This search looks for the biaxial strain in the (100) plane that gives ZnCr4CuO8 (I-4m2) a mean nearest-neighbour distance of 1.9558 Å, within 0.0010 Å. All runs use PBEsol in VASP. Calculations can be done for 0, +1.2, +2.4 and +3.6 % and for no other settings.

Starting point: 0 %. Result: 1.9534 Å.

The value so far is too low. It is known that stretching a crystal usually moves its atoms apart. So the next setting is +1.2 %. It gives 1.9599 Å.

Result: no available setting fits. The target of 1.9558 Å falls between 0 % and +1.2 %. Neither result is within the tolerance. Best result: 0 %, with 1.9534 Å. A straight line between the two would hit the target near +0.4 %.